Determination of the pressure that sets the volume per atom of CrMo3CN3 (Pm)

Calculations with PBE in SIESTA 5.4.2 determine which pressure brings the volume per atom of CrMo3CN3 (Pm) to 9.713 Å³, within 0.008 Å³. For this search, runs are limited to 0, 1.5, 3 and 6 GPa.

Run 1 is made at 0 GPa. Result: 9.795 Å³. The current value is too high. Since pressure lowers the volume per atom, the next run moves to 1.5 GPa, which gives 9.753 Å³. Fitting a straight line to the last two results puts the target near 2.9 GPa. The run is made at 3 GPa, the nearest available setting, and gives 9.711 Å³. The result matches 9.713 Å³ within the tolerance. The search ends here.

The table that follows summarizes every run, in the order in which it was made.

| pressure (GPa) | volume per atom (Å³) |
|---|---|
| 0 | 9.795 |
| 1.5 | 9.753 |
| 3 | 9.711 |